## Which biaxial strain in its plane gives PtSn2Se5S (single layer) the required band gap

We search for the biaxial strain in its plane that brings the band gap of PtSn2Se5S (single layer) to 1.33 eV within 0.01 eV, using r2SCAN in VASP 6.6.1. The structures are relaxed with PBEsol first and then used as they are. The available runs cover 0, +1.5, +3 and +4.5 % and no settings in between.

The search begins at 0 %, which gives 1.25 eV.

Because the first run sits at an end of the range and falls short, the search continues on the one remaining side. Setting +1.5 % follows and yields 1.33 eV.

This lies within the tolerance around the target of 1.33 eV, so the search stops after two runs.